## Finding the biaxial strain in the (001) plane that sets the volume per atom of LaSF (P4/nmm)

For LaSF (P4/nmm) we seek the biaxial strain in the (001) plane that brings its volume per atom to 19.31 Å³, allowing a tolerance of 0.01 Å³. The calculations are run with PET-MAD-S 1.6 in UPET. The calculations can be carried out only at the following settings: -0.5, 0, +0.5 and +1 %.

The first run, at 0 %, gives 19.12 Å³. It is known that stretching a crystal usually gives it more volume. With the present result too low, that points us towards +0.5 %, and the calculation there gives 19.22 Å³.

A straight line through the last two runs reaches the target at about +0.95 %. The nearest available setting is +1 %, which gives 19.31 Å³. The value is now close enough to 19.31 Å³, and no further runs are needed.